# Density of Nb6CoCu (Pm-3) as a function of strain along [001] under uniaxial stress

At which strain along [001] under uniaxial stress does the density of Nb6CoCu (Pm-3) reach 8.880 g/cm³, within 0.008 g/cm³? This is determined by calculations with PBEsol in SIESTA. No settings other than -1.6, -0.8, 0, +0.8 and +1.6 % were considered in the calculations.

The first run, at 0 %, gives 8.798 g/cm³. The next run used −1.6 %, which gave 8.880 g/cm³. This setting was chosen on the side indicated by physics, since stretching a crystal usually lowers its density and the preceding value was too low. This meets the target: at −1.6 %, 8.880 g/cm³ is obtained. In total, two runs were made.